**Adjusting the pressure to set the density of Al12W (Im-3)**

The search concerned Al12W (Im-3): at which pressure would its density be 3.99 g/cm³, within 0.01 g/cm³? It was carried out with PBEsol in the unnamed code. No settings other than 0, 1.5, 3 and 7.5 GPa could be used for the runs.

The first run, at 0 GPa, gave 3.94 g/cm³. So far the result had been too low. It is known that pressure raises the density. The search therefore moved to 3 GPa, and this gave 4.05 g/cm³. The last two runs, joined by a straight line, pointed to about 1.4 GPa. The next run was therefore made at 1.5 GPa, the nearest setting available, and gave 3.99 g/cm³. Since the value was within the tolerance, the search concluded, having required three runs in all.

The runs described above are listed in the table below in the order in which they were carried out.

| pressure (GPa) | density (g/cm³) |
|---|---|
| 0 | 3.94 |
| 3 | 4.05 |
| 1.5 | 3.99 |